Tuning the density of W3MoS8 (Imm2) by pressure

At which pressure does the density of W3MoS8 (Imm2) equal 7.410 g/cm³, within 0.030 g/cm³? The question is answered by MACE-MPA-0+D3(BJ) calculations in MACE 0.3.16. Calculations can be carried out only at the following settings: 0, 2, 4 and 8 GPa.

The initial run is made at 0 GPa and gives 6.967 g/cm³. At this stage the result was too low. It is known that pressure raises the density. Accordingly, the search moved to 2 GPa, where the calculated value was 7.217 g/cm³. Drawing a straight line through the two latest results gives about 3.5 GPa for the target. The run is made at 4 GPa, the nearest available setting, and yields 7.393 g/cm³. This result lies within the tolerance, and the search ended.